We look for the biaxial strain in the (111) plane that brings the density of AlAs (zinc blende) to 3.58 g/cm³ (tolerance 0.01 g/cm³), calculating with MS2 in GPAW 26.7.0. Only a fixed set of settings can be run here: -2, -1, 0, +1 and +2 %.

At 0 %, the result is 3.68 g/cm³.

We are too high at the moment. Since stretching a crystal usually lowers its density, +2 % is the sensible next step. It comes out at 3.58 g/cm³.

That matches 3.58 g/cm³ within the tolerance, so no more runs are needed.